# Which pressure gives MnCuO2 (P-1) the right volume per atom

So, for MnCuO2 (P-1): which pressure brings its volume per atom to 10.277 Å³, to within 0.040 Å³? We'll work it out with PBEsol, using VASP 6.6.1. We can only run it at 0, 2.5, 5 and 10 GPa, so those are the settings to pick from.

The first run, at 0 GPa, gives 11.165 Å³.

We know that pressure lowers the volume per atom. With the current value too high, the sensible next step is 2.5 GPa, and that gives 10.913 Å³.

If you draw a straight line through the last two points, it reaches the target near 8.8 GPa. So we go to 10 GPa, the closest available, and get 10.299 Å³.

That's within the tolerance of the target, so we can stop here.